### Which of the antimony-doped crystals has the required maximum gap near the Fermi level

This search goes through 8 antimony-doped crystals one at a time, calculating the maximum gap near the Fermi level with LDA in GPAW 26.7.0, until one reaches 0.19 eV within 0.04 eV.

For each candidate, the distance to the site's neighbours from earlier calculations is as follows:

| candidate | crystal structure | defect | mean distance to neighbours (Å) |
|---|---|---|---|
| SiGe2 | Pmn2_1 | Sb-doped, cell of 24 atoms | 2.60 |
| Ga2AsP | P-4m2 | Sb-doped, cell of 32 atoms | 2.55 |
| Si7Ge | R3m | Sb-doped, cell of 32 atoms | 2.54 |
| WTe2 | – | Sb-doped, sheet, cell of 36 atoms | 2.88 |
| SiGe | wurtzite | Sb-doped, cell of 36 atoms | 2.60 |
| Al6As5P | Cm | Sb-doped, cell of 24 atoms | 2.56 |
| Si3Ge3N8 | R3 | Sb-doped, cell of 28 atoms | 2.03 |
| SrLi2GeS4 | I-42m | Sb-doped, +0.8% biaxial strain in the (001) plane, cell of 32 atoms | 2.44 |

The choice is guided by earlier results for antimony-doped crystals: in these, a larger distance to the site's neighbours usually comes with a smaller maximum gap near the Fermi level.

The search starts with Sb-doped SrLi2GeS4, giving 1.15 eV.

Too high. A larger distance to the site's neighbours should help, so Sb-doped SiGe2 (2.60 Å) comes next, giving 0.27 eV.

That is too high, so next is a crystal with a larger distance to the site's neighbours: Sb-doped WTe2, at 2.88 Å. It gives 0.22 eV.

This is the crystal sought, so the search ends here.